Tuning the density of ScN (rock salt) by share of Sc replaced by Al

We ask at which share of Sc replaced by Al the density of ScN (rock salt) reaches 4.402 g/cm³, within 0.010 g/cm³, and answer with PET-OMAD-S calculations in UPET 0.3.1. Runs are available at 0, 25, 50, 75 and 100 % and at no other setting.

At 25 %, the first calculation yields 4.285 g/cm³.

This is too low, and one run does not show which way to go, so we try 50 % next. It gives 4.185 g/cm³.

The last change takes the value away from the target, so we calculate at 0 %, on the other side, and get 4.396 g/cm³.

This falls inside the tolerance, and no further run is needed.